Finding the biaxial strain in the (100) plane that gives SiGe2Sn3N8 (Pm) a chosen mean nearest-neighbour distance

We want to find the biaxial strain in the (100) plane at which SiGe2Sn3N8 (Pm) has a mean nearest-neighbour distance of 1.8732 Å, within 0.0004 Å. To find it, we use calculations with PBE, carried out in VASP. Calculations are available only at the following settings: -1.5, -0.75, 0, +0.75 and +1.5 %.

At 0 %, the first calculation gives 1.8769 Å.

The value so far is too high. Since stretching a crystal usually moves its atoms apart, the next setting should lie on the side this indicates, so we try -0.75 %. It gives 1.8743 Å.

Since the last step helped but did not go far enough, the next run is at -1.5 %. It gives 1.8722 Å.

The target of 1.8732 Å lies between the results for -1.5 % and -0.75 %, which are neighbouring settings, but neither result is within the tolerance. The closer of the two is -1.5 %, at 1.8722 Å. A straight line between the two results reaches the target at about -1.14 %.